Target: a density of 5.01 g/cm³ for CdSiAs2 (I-42d), with a tolerance of 0.01 g/cm³. The setting to vary is the biaxial strain in the (001) plane, and the calculations use PET-OMat-S+D3(BJ) in UPET. Only the settings 0, +1.5, +3 and +4.5 % are available, so the search is limited to these values.

At 0 %, the first result is 5.06 g/cm³.
The current value is too high. From physics, stretching a crystal usually lowers its density. That points us to +1.5 %, and the run gives 5.01 g/cm³.
This is within the tolerance, so the search ends here.